Let me now determine at which pressure the volume per atom of Ba2CdTeS6 (I4/m) equals 27.08 Å³ to within 0.10 Å³. I calculate it with MACE-MPA-0, running MACE 0.3.16. I can only run the calculation at 0, 1.5, 3 and 4.5 GPa, so I will restrict the search to these settings.

I begin at 4.5 GPa, which gives 25.19 Å³. Since the value is too low and pressure lowers the volume per atom, I shift to 1.5 GPa. The result there is 26.39 Å³. Drawing a straight line through the last two results, I expect the target near -0.2 GPa. I take the closest available setting, 0 GPa, and get 27.12 Å³. The result lies within the tolerance of the target, so I am done after three runs.